**Setting the biaxial strain in the (0001) plane to hit a target density for HfTiSiC (R3m)**

The question was which biaxial strain in the (0001) plane brings the density of HfTiSiC (R3m) to 7.424 g/cm³, give or take 0.020 g/cm³. I answered it with PBE runs in GPAW. We can only run it at 0, +1.5, +3 and +4.5 %.

At 0 %, the result was 7.637 g/cm³. The value is too high. From physics, stretching a crystal usually lowers its density. So the next run uses +1.5 %. The result is 7.525 g/cm³. Drawing a straight line through the last two points gives about +2.9 %. The closest I could run was +3 %, which gave 7.413 g/cm³. This lies within the tolerance of the target. The search took three runs.